# How the biaxial strain in the (0001) plane can be chosen to give NbTe2 (CdI2 type) a set density

For NbTe2 (CdI2 type), we look for the biaxial strain in the (0001) plane that brings the density to 7.51 g/cm³, allowing a deviation of 0.03 g/cm³, and we do so by running PBE+D3(BJ) calculations in VASP. We should keep in mind that runs are possible only at -3, -1.5, 0, +1.5 and +3 %.

The search opens with a run at -1.5 %, which gives 7.83 g/cm³. So far the result is too high. Physics tells us that stretching a crystal usually lowers its density, and following that hint we move to 0 %, where the value comes out at 7.70 g/cm³. If we draw a straight line through the last two results, it meets the target at roughly +2.2 %. We therefore run at +1.5 %, the closest setting available, and obtain 7.56 g/cm³. The last step went in the right direction but not far enough, so we move further on, to +3 %. It gives 7.41 g/cm³. The target of 7.51 g/cm³ falls between the results for +1.5 % and +3 %, two adjacent settings, and neither is close enough to count. We therefore report the closer one, +1.5 %, with 7.56 g/cm³, and note that a linear estimate puts the target at about +2.0 %.